### Screening of crystals of space group C2/c for a chosen Debye temperature

The aim is to identify, among 16 crystals of space group C2/c, one with a Debye temperature of 244.1 K (within 20.0 K), calculating candidates one after another with PET-OMat-S in UPET.

From earlier calculations, the volume per atom is already known for every candidate. These values are collected below.

```
candidate  volume per atom (Å³)
HfNb3N4                    11.1
FeAs4                      18.5
HfTi2N3                    10.4
Na3BSe3                    24.4
Li5ZrP3                    17.8
CdNiSi2O6                  11.5
ZrTi2N3                    10.5
PtP2                       17.1
Hg2As3I                    28.7
Na3BSeS2                   22.6
Li5HfP3                    17.6
TaNb3N4                    10.9
Pt4B3                      12.3
V2S5                       18.1
Rb3GaP2                    42.4
Fe4B3                       8.6
```

Among crystals of space group C2/c, a larger volume per atom has mostly gone with a lower Debye temperature in earlier results, and the choice of candidates follows this trend.

First in line is Rb3GaP2, yielding 122.5 K.

Since the value is below the target, the next choice is Hg2As3I, whose volume per atom is smaller at 28.7 Å³. The result is 141.8 K.

Below target. Next is Na3BSe3, chosen for its smaller volume per atom (24.4 Å³), with the result 211.7 K.

From a straight line through the two most recent results, the target corresponds to a volume per atom of roughly 22.4 Å³. The nearest remaining candidate, Na3BSeS2 (22.6 Å³), gives 249.3 K.

This matches 244.1 K within the tolerance, and the search ends with this crystal.